## Screening of films that contain germanium for a target ionisation energy

Among 9 films that contain germanium, a crystal with an ionisation energy of 4.82 eV within 0.10 eV is sought. The ionisation energy is calculated for one candidate at a time, with SCAN in VASP. All structures had previously been relaxed using PBEsol.

The table below lists the band gap of each candidate, taken from earlier calculations.

```
candidate          crystal structure    film  band gap (eV)
GeSnO4(100)                     Cmmm  12.9 Å            1.1
GeSn2Te2Se(11-20)               P3m1   8.5 Å            0.6
SiGeO4(110)                   I4_1md   8.6 Å            3.6
MgGeN2(11-20)                   P3m1   6.4 Å            1.3
Sc2GeTe4(100)                  I-4m2   8.7 Å            0.6
Si2GeN4(100)                  P2_1/m  13.5 Å            1.4
GeTe(11-20)                      R3m  10.4 Å            0.5
Mg2Ge(111)              antifluorite  14.7 Å            0.7
GeSnN2(010)                     Ima2   7.7 Å            1.5
```

Among films that contain germanium, a larger band gap has mostly gone with a higher ionisation energy in earlier results. The choice of candidate is guided by this.

The search starts with GeSnO4(100), which gives 8.35 eV.

With the result too high, GeTe(11-20) is calculated next, as its band gap of 0.5 eV is smaller. The value obtained is 4.84 eV.

This crystal is therefore the one sought, and the search ends after two runs.